Which of 10 crystals of three elements has a band gap of 4.1 eV within 0.1 eV? Band gap is calculated one candidate at a time with HSE06@PBE in GPAW 26.7.0. Crystal structures relaxed with r2SCAN+D3(BJ) before these calculations. Already known mean atomic mass per candidate:

```
candidate  structure  mean atomic mass (u)
WMoTe4            Cm                131.70
GaIn3Te4        P3m1                115.57
MoSeS          P-6m2                 68.99
In2SeS         P-3m1                 85.17
Pt2SnS6         C2/m                 77.91
W2Se3S        Pmc2_1                106.11
Bi2Te2O       P4/nmm                137.83
SnSeS         P2_1/m                 76.58
W4Te3Se5        P3m1                126.08
AlB7N8         P-6m2                 13.42
```

In earlier results for crystals of three elements, mean atomic masses and band gaps mostly move in opposite directions: a higher mean atomic mass usually means a smaller band gap. This guides the choice.

Starting with SnSeS: band gap 1.4 eV. Since the target is undershot, the next candidate is AlB7N8, whose mean atomic mass is lower at 13.42 u, and it returns 4.1 eV. This crystal is the one looked for, and the search ends here.